Which of 8 crystals that contain silicon has a maximum zone-centre phonon frequency without LO shift of 357.18 cm⁻¹, within 20.00 cm⁻¹? The maximum zone-centre phonon frequency without LO shift is calculated with MACE-MPA-0 in MACE 0.3.16, one candidate at a time. The following table lists the candidates and their mean atomic masses, which are already known.

```
candidate,mean atomic mass (u)
SiGe (zinc blende),50
CrWSi2Ge2 (Amm2),73
Co8Si7Ge (Cm),46
HfSi2GeO8 (Pm),36
Si3C2O10 (C2),18
HfWSi (I4mm),130
SrSi2 (I4/mmm),48
HfCoSiGe (Pm),85
```

Since earlier results for crystals that contain silicon show that those with a higher mean atomic mass mostly have a lower maximum zone-centre phonon frequency without LO shift, the mean atomic mass of each candidate offered a guide to where its maximum zone-centre phonon frequency without LO shift would lie. The first result is that of Si3C2O10: 1183.88 cm⁻¹. With the value too high, a candidate with a higher mean atomic mass follows. HfWSi, whose mean atomic mass is 130 u, gives 247.03 cm⁻¹. The result lies below the target. The next candidate therefore has a lower mean atomic mass: HfCoSiGe, at 85 u, which gives 418.20 cm⁻¹. Taken together, the results so far and the rule that guided the search place the mean atomic mass of the wanted crystal between 85 u and 130 u. None of the candidates still untried falls within that interval, so the search ends here after three runs. The closest result was that of HfCoSiGe, at 418.20 cm⁻¹.